**Solving for biaxial strain in the (001) plane: the Drude plasma energy of TaC (rock salt)**

For TaC (rock salt), we search for the biaxial strain in the (001) plane at which the Drude plasma energy equals 8.173 eV within 0.009 eV. All runs use PBEsol in GPAW. Runs are possible at -0.5, 0, +0.5 and +1 %, and at no other setting.

We start at 0 % and obtain 8.279 eV.

That is too high, and one run does not show which way to go, so we try −0.5 %. It gives 8.349 eV.

We reverse direction and run at +0.5 %, which gives 8.232 eV.

A straight line through the last two runs reaches the target at about +1.00 %. The nearest available setting, +1 %, gives 8.178 eV.

We accept this result, since it falls within the tolerance around the target 8.173 eV. The search ends after four runs.